**Search for a chosen mean nearest-neighbour distance among crystals of space group P4/mmm**

Calculations with PBEsol in VASP 6.6.1 search 11 crystals of space group P4/mmm for a mean nearest-neighbour distance of 2.4750 Å, within 0.0300 Å. One candidate is calculated at a time.

The table lists the candidates with their known mean atomic mass.

| candidate | mean atomic mass (u) |
|---|---|
| SrPbTe2 | 138 |
| Co2NiPt | 93 |
| TaAg3 | 126 |
| W2SiN | 102 |
| VGaCo2 | 60 |
| Ti2GeSnS6 | 48 |
| Ti2PtRh | 98 |
| MnAl2 | 36 |
| ScPb2PO6 | 59 |
| Li5MoP2N | 23 |
| Sr2CoNiO6 | 39 |

In crystals of space group P4/mmm, the mean atomic mass and the mean nearest-neighbour distance mostly rise together, as earlier results show. Those with a higher mean atomic mass thus tend to have a larger mean nearest-neighbour distance. This guided the search.

The first candidate is Ti2PtRh. Its mean nearest-neighbour distance is 2.6922 Å.

The result is too high. The next crystal, VGaCo2, has a lower mean atomic mass of 60 u. It yields 2.4638 Å.

This is the crystal that was looked for. No further crystals were checked.